The search covers 9 crystals of three elements. Elastic constant C12 is calculated successively with PET-OMat-S in UPET until a value within 6 GPa of 26 GPa is found. For each candidate, the volume per atom from earlier calculations is listed below.

| candidate | volume per atom (Å³) |
|---|---|
| TaFeRu2 (Heusler) | 14.7 |
| TaNbAl10 (P312) | 16.3 |
| Si3Pb3N8 (R3) | 13.2 |
| MnGa2Ru (P4/mmm) | 14.0 |
| HfCrC2 (P4/mmm) | 10.9 |
| SrP2C (R-3m) | 31.3 |
| LaScO3 (P3m1) | 14.2 |
| CaSiGe (R3m) | 23.5 |
| Co2Ni3Cu2 (R3m) | 11.0 |

For crystals of three elements, earlier results indicate that the elastic constant C12 is mostly lower where the volume per atom is larger. Candidates are selected accordingly.

The search starts with MnGa2Ru, which gives 77 GPa.

The result exceeds the target. The next choice, TaNbAl10, has a larger volume per atom of 16.3 Å³ and gives 54 GPa.

This is too high, so a crystal with a larger volume per atom is next: CaSiGe, with 23.5 Å³. It gives 28 GPa.

This crystal is the one that was looked for.